# Strain along [110] under uniaxial stress needed for a target minimum direct gap in SiO2 (P4_32_12)

The question is which strain along [110] under uniaxial stress brings the minimum direct gap of SiO2 (P4_32_12) to 5.437 eV, within 0.004 eV. It is answered with PBE in GPAW. Values are available at -2, -1, 0, +1 and +2 %. Other settings have no entries.

The first run, at 0 %, gives 5.459 eV.

This is above the target, and the direction is not yet known. The next run is at -2 % and gives 5.493 eV.

A linear estimate from the last two runs gives about +1.3 %. We run at the nearest setting, +1 %, and get 5.436 eV.

The result is within the tolerance, so no further run is needed.